Memo: which of the crystals that contain selenium meets the wanted minimum direct gap

The question is which of 11 crystals that contain selenium has a minimum direct gap of 0.421 eV, within 0.030 eV. I calculate the minimum direct gap with TPSS in VASP, one candidate at a time. Before these calculations, all structures had been relaxed with r2SCAN+D3(BJ). The mean atomic mass of each candidate is known in advance, as listed here.

| candidate | mean atomic mass (u) |
|---|---|
| MoSeS (R3m) | 68.99 |
| HfSnSe3S (P3m1) | 94.36 |
| WSe3 (P4/ncc) | 105.19 |
| Sn2Se3S (Cm) | 84.40 |
| GaInSeS (R3m) | 73.89 |
| ZrHf2Se4S2 (Cm) | 92.02 |
| Sn2SeS3 (C2/m) | 68.76 |
| BiSe2 (C2/m) | 122.31 |
| WSe3 (P-42_1m) | 105.19 |
| In3TeSeS (Cm) | 97.18 |
| Sn4Se7S (Pm) | 88.31 |

Earlier results for crystals that contain selenium show that those with a higher mean atomic mass mostly have a smaller minimum direct gap. This relation guides the choice among the candidates.

First run: In3TeSeS, giving 0.677 eV.

Since the result is above the target, I picked a crystal with a higher mean atomic mass: WSe3 (P4/ncc), at 105.19 u. It gives 0.436 eV.

That matches the target of 0.421 eV, and the search ends after two runs.